Target entropy at 298 K for HfB2 (P6/mmm) and the share of Hf replaced by Sc that yields it

The entropy at 298 K of HfB2 (P6/mmm) depends on the share of Hf replaced by Sc. Which share of Hf replaced by Sc gives 12.40 J/(K·mol of atoms), within 0.10 J/(K·mol of atoms)? PBEsol calculations in VASP 6.6.1 are used to find out. Runs are available only at 0, 25, 50, 75 and 100 %.

Run 1 at 75 % gives 11.66 J/(K·mol of atoms). The value is below the target. With one run the direction is not known, so the second run is at 50 %. Result: 12.34 J/(K·mol of atoms). This is within the tolerance. The search ends.